### Matching a wanted minimum direct gap among crystals of space group R-3m

The task is to find, among 14 crystals of space group R-3m, a crystal whose minimum direct gap is 2.66 eV to within 0.10 eV. Each candidate is calculated in turn with PW91, using SIESTA 5.4.2. From earlier calculations we know the volume per atom of each candidate, and these values are collected in the table that follows.

\begin{tabular}{lr}
\hline
candidate & volume per atom (Å³) \\
\hline
ZrTiO4 & 10.3 \\
Mg6ZnO7 & 9.8 \\
CuRhO2 & 12.1 \\
Mg6ZnS7 & 18.0 \\
KBiTe2 & 37.8 \\
MgSnO2 & 13.3 \\
YAlN2 & 11.7 \\
TlBiSe2 & 31.1 \\
AuAsO2 & 15.0 \\
LiGaO2 & 9.3 \\
NaBiTe2 & 33.7 \\
LiBiTe2 & 30.0 \\
Mg6ZnSe7 & 20.9 \\
ScGaN2 & 10.7 \\
\hline
\end{tabular}

Among crystals of space group R-3m, earlier results show that the minimum direct gap is mostly smaller when the volume per atom is larger, which gives us a sensible order in which to test the candidates.

1. The first candidate is LiBiTe2, and the calculation gives 1.08 eV.
2. Too low. A crystal with a smaller volume per atom should bring us closer, so we try MgSnO2 with 13.3 Å³, which gives 1.19 eV.
3. That falls short of the target, so we move to LiGaO2, which has a smaller volume per atom of 9.3 Å³. The calculation gives 3.76 eV.
4. A straight line through the last two results puts the target at a volume per atom of about 11.0 Å³. Nearest remaining: ScGaN2 (10.7 Å³), which gives 2.61 eV.

The search among the crystals is complete, since this one meets the target of 2.66 eV.